**Value of the strain along [0001] under uniaxial stress for a chosen minimum direct gap in ScAlInN3 (P3m1)**

For ScAlInN3 (P3m1), the strain along [0001] under uniaxial stress is sought at which the minimum direct gap comes to 1.64 eV within 0.01 eV. The runs use LAK in VASP. The crystal structures were relaxed with r2SCAN beforehand. Calculations are available only at the following settings: -2.4, -1.2, 0, +1.2 and +2.4 %.

At 0 %, the first run yields 1.60 eV.

The result lies below the target, and one run cannot show which way to move. The run at −2.4 % gives 1.67 eV.

A straight line through the last two runs reaches the target at about −1.4 %. The nearest available setting, −1.2 %, gives 1.64 eV.

The value falls inside the tolerance around the target, 1.64 eV, and the search ends.